Adjustment of pressure to reach the required lattice parameter a of AlP (wurtzite)

The task was to find the pressure at which the lattice parameter a of AlP (wurtzite) reached 3.8286 Å, within 0.0050 Å. This was determined with PET-OMAD-S calculations in UPET. The calculations could be set up at 0, 2, 4 and 8 GPa and at no other settings.

At 0 GPa, the initial run yielded 3.8623 Å.

Because pressure usually shortens the lattice parameters, and because the value so far was too high, the search continued with 2 GPa. This run gave 3.8318 Å.

The result met the target of 3.8286 Å within the tolerance, so no further runs were made.